The surface energy of films with (010) faces compared with a target value

Sought: a crystal among 10 films with (010) faces whose surface energy is 0.503 J/m², within 0.030 J/m². The surface energy is obtained with PET-MAD-S 1.6+D3(BJ) in UPET, for one candidate at a time. Earlier calculations provide the mean nearest-neighbour distance of every candidate. The values are shown below.

| candidate | crystal structure | film | mean nearest-neighbour distance (Å) |
|---|---|---|---|
| Al2GaAs2P(010) | Cm | 8.0 Å | 2.37 |
| GaAlAs2(010) | Cm | 8.0 Å | 2.42 |
| Zn4TeSeS2(010) | Cm | 8.1 Å | 2.34 |
| Cd4SeS3(010) | Cm | 10.6 Å | 2.51 |
| Cd2HgTe2S(010) | Imm2 | 6.7 Å | 2.65 |
| ZnSnAsP(010) | Cc | 8.1 Å | 2.41 |
| AlGaSe3(010) | Cm | 5.7 Å | 2.36 |
| Ba2LaNbO6(010) | C2/m | 12.3 Å | 2.15 |
| AlGa5P6(010) | Cm | 11.5 Å | 2.33 |
| CaC2(010) | C2/c | 8.2 Å | 1.67 |

Among films with (010) faces, a larger mean nearest-neighbour distance has mostly been found together with a lower surface energy in earlier results, and the selection was guided accordingly.

The calculation for the first candidate, Cd2HgTe2S(010), yields 0.394 J/m².

The last value lies below the target. Moving to a smaller mean nearest-neighbour distance, GaAlAs2(010) (2.42 Å) is calculated, and 0.834 J/m² is obtained.

The straight line through the two latest results indicates a mean nearest-neighbour distance of about 2.59 Å. Among those left, Cd4SeS3(010), at 2.51 Å, is nearest. It yields 0.511 J/m².

The target of 0.503 J/m² is matched within the tolerance by this crystal, and the search was closed after three runs.